Screening films with (010) faces by electron affinity

Which of these 10 films with (010) faces has an electron affinity of 3.40 eV, within 0.09 eV? I calculate the electron affinity one candidate at a time, with PBEsol in VASP.

Each candidate's band gap, taken from earlier calculations, is shown below.

```
candidate,crystal structure,film,band gap (eV)
Ge2SnN4(010),P2_1/m,8.0 Å,0.26
ScGaIn2N4(010),–,"9 Å, Ga at the surface",0.27
Ge3TeSeS(010),Cm,9.9 Å,0.58
CaC2(010),C2/c,8.2 Å,1.91
CaAgSb(010),Pnma,4.6 Å,0.52
LaLuY2O6(010),Cm,5.5 Å,2.46
GaInN2(010),Pmc2_1,17.5 Å,0.48
AlAgO2(010),Pna2_1,3.4 Å,1.64
AlGaInN3(010),Cm,9.7 Å,1.19
SrSnO2(010),P2_1/m,4.4 Å,2.11
```

My choice follows earlier results for films with (010) faces, in which the electron affinity is mostly smaller where the band gap is larger. The first calculation, for AlAgO2(010), gives 4.52 eV. The result is above the target, so the next pick has a larger band gap. That is LaLuY2O6(010), with 2.46 eV, and it gives 1.51 eV. The last two results, joined by a straight line, point to a band gap of about 1.95 eV. I pick CaC2(010), at 1.91 eV, and get 3.39 eV. That matches 3.40 eV, so the search ends here.